Screening crystals of space group R-3 for a target density

We search 9 crystals of space group R-3 for a density of 4.7 g/cm³, within 0.1 g/cm³, running PW91 in VASP on a single candidate at each step. Below, each candidate appears with its known mean atomic mass.

| candidate | mean atomic mass (u) |
|---|---|
| SrSnB2O6 | 32.39 |
| CaSnB2O6 | 27.64 |
| Sr2LaRuO6 | 51.12 |
| MgSnB2O6 | 26.06 |
| BaSnB2O6 | 37.37 |
| Ge | 72.63 |
| ZnPtF6 | 46.81 |
| Cu5AgSn6 | 94.82 |
| CaPtF6 | 43.64 |

Among crystals of space group R-3, a higher mean atomic mass mostly goes with a higher density, according to earlier results. The search uses this to choose among the candidates. The first candidate is Sr2LaRuO6, with a density of 5.6 g/cm³. To bring the result down toward the target, we choose a lower mean atomic mass: SrSnB2O6 with 32.39 u, giving 4.4 g/cm³. Joining the last two results by a straight line gives a mean atomic mass of roughly 37.07 u. We take BaSnB2O6 (37.37 u), the nearest candidate left, and obtain 4.7 g/cm³. The search therefore ends with this crystal as the one sought.